Among 15 point defects in crystals that contain iron, we look for one whose substitution energy is −3.17 eV, allowing 0.10 eV. Each candidate's substitution energy is calculated in turn using PBEsol in Quantum ESPRESSO. We begin from the distances to the site's neighbours obtained in earlier calculations, shown for each candidate in the table that follows.

```
candidate  crystal structure                      defect  mean distance to neighbours (Å)
Ta3Fe                  Fm-3m   V-doped, cell of 32 atoms                             2.68
MnAlFe2              Heusler   W-doped, cell of 32 atoms                             2.46
CaFe2As2              I4/mmm   P-doped, cell of 25 atoms                             2.17
LiFeO2              I4_1/amd  Zn-doped, cell of 32 atoms                             2.07
Fe3Ni                  Fm-3m  Ag-doped, cell of 32 atoms                             2.53
FeSe2                   Pnnm   I-doped, cell of 24 atoms                             2.52
Fe5Co3                 Im-3m  Ni-doped, cell of 32 atoms                             2.44
Li2Fe2CS                P4mm   N-doped, cell of 24 atoms                             1.92
CrFeB4                 P-6m2  Mn-doped, cell of 24 atoms                             2.08
BaFe2AsP                I4mm  Cs-doped, cell of 25 atoms                             3.65
InFe3O6                   R3  Mg-doped, cell of 40 atoms                             2.11
CrFeO3                   R32  Ti-doped, cell of 40 atoms                             1.98
Fe23B6                 Fm-3m   O-doped, cell of 29 atoms                             2.12
NaFeAs                P4/nmm  Co-doped, cell of 24 atoms                             2.32
Fe7Co                  Im-3m  Ru-doped, cell of 32 atoms                             2.47
```

Earlier results for point defects in crystals that contain iron show that those with a larger distance to the site's neighbours mostly have a higher substitution energy, and we use this to guide the choice of the next candidate. For the first candidate, P-doped CaFe2As2, the calculation gives −0.94 eV. That is too high, so the next candidate should have a smaller distance to the site's neighbours: Ti-doped CrFeO3, with 1.98 Å, which gives −3.11 eV. We have therefore found the crystal in question and can stop here.